Cu4BiAs3S4 (Pm): which biaxial strain in the (001) plane gives an in-plane stress of -1.3 GPa, to within 0.1 GPa? Calculations with SevenNet-l3i5 in SevenNet 0.13.0 should answer this. Calculations are limited to the settings -1.6, -0.8, +0.8 and +1.6 %.

Began at -0.8 % and got -0.6 GPa. The result is too high, and more stretching needs more tensile stress. Moved to -1.6 % accordingly, which gives -1.3 GPa. That meets the target of -1.3 GPa within tolerance. No further runs needed.